### Finding the thickness of a film with (110) faces at which PbTe (rock salt) reaches a wanted minimum direct gap

This search targets a minimum direct gap of 0.908 eV (within 0.020 eV) for PbTe (rock salt), varying the thickness of a film with (110) faces. All runs use PBEsol in VASP 6.6.1. Runs can be performed at 4.6, 9.1, 13.7 and 18.2 Å, but not at any intermediate setting.

The first calculation, at 13.7 Å, yields 0.768 eV. The result falls short of the target, and with one point the direction is unclear. At 18.2 Å we obtain 0.714 eV. Since the value moved away from the target, we turn to 9.1 Å, which yields 0.914 eV. That result meets the target of 0.908 eV within the tolerance, and we stop after three runs.